We look for the pressure that brings the band gap of AlAsO3 (R3m) to 3.64 eV. A deviation of 0.01 eV is allowed. The method is PW91, in SIESTA. Before these calculations, the structures were relaxed with PBE. The available settings are 0, 1.5, 3, 4.5 and 6 GPa, and no others.

The first run is at 0 GPa. It gives 3.73 eV.
The first run sat at an end of the range. Its value was too high. So only the settings on one side are left. We try 1.5 GPa next and get 3.69 eV.
A linear estimate from the last two runs gives about 3.4 GPa. The closest setting we can use is 3 GPa. The result is 3.65 eV.
That is close enough. The search took three runs.